Search for the biaxial strain in the (001) plane that gives TaNbCN (P4/mmm) a target Fermi velocity

The question is at which biaxial strain in the (001) plane the Fermi velocity of TaNbCN (P4/mmm) reaches 8.465 ×10⁵ m/s, within 0.020 ×10⁵ m/s. Calculations with LDA in FLEUR answer it. The crystal structures had been relaxed with r2SCAN before these calculations. Only the settings -2.4, -1.2, 0, +1.2 and +2.4 % are available for runs.

At 0 %, the first run gives 8.576 ×10⁵ m/s. This is above the target. A second point is needed to see the trend. It is taken at +1.2 % and gives 8.541 ×10⁵ m/s. A straight line through the last two runs reaches the target at about +3.8 %. The nearest available setting is +2.4 %. It gives 8.462 ×10⁵ m/s. The condition is fulfilled. No further runs are needed.